### Control of the lattice parameter b of WMoTe4 (single layer) by the share of Te replaced by Se

Which share of Te replaced by Se gives WMoTe4 (single layer) a lattice parameter b of 6.279 Å, within 0.008 Å? Runs with r2SCAN in the unnamed plane-wave code settle the question. Calculations are available only at the following settings: 0, 25, 50, 75 and 100 %.

At 50 %, the first run yields 6.262 Å.
A second run is needed to find the direction, since the value is too low. At 0 % it gives 6.322 Å.
The last two runs, joined by a straight line, meet the target at about 36 %. The run at 25 %, the nearest available, gives 6.283 Å.
This is within the tolerance, which ends the search after three runs.